This section follows a search for the pressure that brings the density of Y2Sc2AlN5 (R3m) to 5.24 g/cm³, with a tolerance of 0.02 g/cm³, based on PET-OMat-S+D3(BJ) runs in UPET. Runs are available at 0, 5, 10, 15 and 20 GPa and at no other settings, which means the setting in question can only be one of these.

The first run, at 0 GPa, gives 5.11 g/cm³. It is known that pressure raises the density. With the current value too low, this pointed the search toward 5 GPa, and the run there gave 5.24 g/cm³. This satisfies the tolerance, and the search is complete.